Calculations with PBE in the unnamed plane-wave code, done one candidate at a time, were used to find which of 9 crystals of space group P4/nmm that contain bismuth has a lattice parameter a of 4.6297 Å, within 0.0090 Å. The table lists the candidates and their mean atomic mass, which is known in advance.

```json
[
  {"candidate": "YMgBiSb", "mean atomic mass (u)": 111.0},
  {"candidate": "BiHS", "mean atomic mass (u)": 80.7},
  {"candidate": "BaCdBiF", "mean atomic mass (u)": 119.4},
  {"candidate": "GaBi", "mean atomic mass (u)": 139.4},
  {"candidate": "CeMgBiSb", "mean atomic mass (u)": 123.8},
  {"candidate": "LaAgBiSb", "mean atomic mass (u)": 144.4},
  {"candidate": "LaPdBiSb", "mean atomic mass (u)": 144.0},
  {"candidate": "Bi", "mean atomic mass (u)": 209.0},
  {"candidate": "MgScBiSb", "mean atomic mass (u)": 100.0}
]
```

In crystals of space group P4/nmm that contain bismuth, the mean atomic mass and lattice parameter a have mostly moved together in earlier results: a higher mean atomic mass, a larger lattice parameter a. That is used to pick the next candidate.

1. First candidate: BiHS, with a lattice parameter a of 3.8930 Å.
2. Below target, so the next candidate has a higher mean atomic mass: Bi at 209.0 u. It gives 4.6300 Å.

This crystal meets the target within the tolerance. Total: two runs.